### A search over the biaxial strain in the (11-20) plane for a target strain normal to the plane of Co5Pd (P-6m2)

This search targets a strain normal to the plane of -1.646 % (within 0.200 %) for Co5Pd (P-6m2) by varying the biaxial strain in the (11-20) plane. All runs use PET-OMat-S in UPET 0.3.1. The settings available to me were -2.4, -1.2, +1.2 and +2.4 %, and I have no results in between.

A first calculation at +1.2 % results in -0.836 %.
At this point my result was too high. It is known that a crystal that is stretched in a plane usually gets thinner across it, so the next setting I chose was +2.4 %, and it yielded -1.574 %.
This matches the target of -1.646 % within the tolerance, so I stopped the search after two runs.